### Screening crystals that contain aluminium for a target band gap

One of 11 crystals that contain aluminium is wanted with a band gap of 4.6 eV, within 0.2 eV. Candidates are calculated one at a time with vdW-DF, using SIESTA 5.4.2. The crystal structures used here had previously been brought to equilibrium with PBEsol.

The table below lists the mean atomic mass of each candidate, which is already known.

| candidate | structure | mean atomic mass (u) |
|---|---|---|
| ScAlO3 | R32 | 24.0 |
| Y2Sc3Al2InN8 | Pm | 37.1 |
| ScAlGaInO6 | R3 | 35.2 |
| LaAlO3 | Imma | 42.8 |
| Al2CoCu7 | Pm | 55.8 |
| BaAl2SnO6 | R32 | 40.6 |
| AlNi7 | I4/mmm | 54.7 |
| La3TiAl2O9 | P4/mmm | 44.2 |
| BaZrAl2O6 | R32 | 37.9 |
| ScAlN2 | C2/m | 25.0 |
| AlGa3In2Sb4As2 | Cm | 91.9 |

Among crystals that contain aluminium, the mean atomic mass and the band gap tend to move in opposite directions in earlier results, so a higher mean atomic mass points to a smaller band gap. This helps decide where to look.

First in line is LaAlO3, with a calculated band gap of 4.0 eV.

Being too low, the result points towards a lower mean atomic mass, so Y2Sc3Al2InN8 is tried next. Its mean atomic mass is 37.1 u, and it yields 0.8 eV.

Y2Sc3Al2InN8 breaks the rule of thumb by moving away from the target, so more than the mean atomic mass must be at work. The search continues nonetheless. Being too low, the result points towards a lower mean atomic mass, so ScAlO3 is tried next. Its mean atomic mass is 24.0 u, and it yields 4.5 eV.

This is within the tolerance of the target value, so this crystal is the answer.